Finding the right pressure for a chosen density in TiNbSiC (P4/mmm)

At which pressure does the density of TiNbSiC (P4/mmm) reach 5.559 g/cm³, within 0.006 g/cm³? Calculations with PET-MAD-S 1.6 in UPET can answer this. Runs were possible at a fixed set of settings only. These were 0, 1.5, 3 and 4.5 GPa.

The search begins at 4.5 GPa, with a result of 5.644 g/cm³. The current value is too high. Here the physics helps, since pressure raises the density. The next setting is therefore 1.5 GPa. It gives 5.562 g/cm³. That is within the tolerance, and the search ends.